## Candidate crystals that contain barium for a prescribed formation energy

Out of 16 crystals that contain barium, one is sought whose formation energy equals -2.108 eV/atom within 0.090 eV/atom. The formation energy is computed candidate by candidate with PBE+D3 in CP2K.

The starting point is the mean nearest-neighbour distance of each candidate, taken from earlier calculations. The table lists them.

```
candidate	mean nearest-neighbour distance (Å)
BaSi6 (Cmcm)	2.5063
Ba2ZnBi2 (Ibam)	3.1149
Ba2In2O5 (Ima2)	2.2444
Ba3Mg2CdB3O9F3 (R3)	1.7764
BaSrHgBi2 (Ima2)	3.1973
BaAu2Se2 (I4/mmm)	2.9126
BaSe2 (C2/c)	2.7243
BaGeSO2 (P4/mmm)	2.3177
BaLi2 (P6/mmm)	3.3597
BaLi4Se2I2 (P4/mmm)	2.7473
BaC2 (P6/mmm)	2.1451
Ba2Al2HgO6 (R-3m)	1.9632
BaSiSO2 (P4/mmm)	2.2327
Ba2Ag2AsP (P-6m2)	2.9058
BaHg (CsCl type)	3.5899
BaAs2 (P6/mmm)	2.9463
```

Earlier work on crystals that contain barium links the mean nearest-neighbour distance to the formation energy. Where the mean nearest-neighbour distance is larger, the formation energy is mostly higher as well. This guides the selection.

The search starts with BaLi4Se2I2, which gives -1.446 eV/atom.

The result is above the target. Moving to a smaller mean nearest-neighbour distance leads to BaSi6, whose mean nearest-neighbour distance is 2.5063 Å. The calculation gives -0.131 eV/atom.

With BaSi6, the value moved away from the target instead of toward it. The mean nearest-neighbour distance does not account for everything. The search is continued. Since the result is too high, a candidate with a smaller mean nearest-neighbour distance is chosen. Ba3Mg2CdB3O9F3 has a mean nearest-neighbour distance of 1.7764 Å and gives -2.797 eV/atom.

Fitting a straight line through the last two results points to a mean nearest-neighbour distance of about 1.9650 Å. Ba2Al2HgO6 is the closest candidate left, at 1.9632 Å, and gives -2.188 eV/atom.

This crystal is therefore the one sought, and the search ends.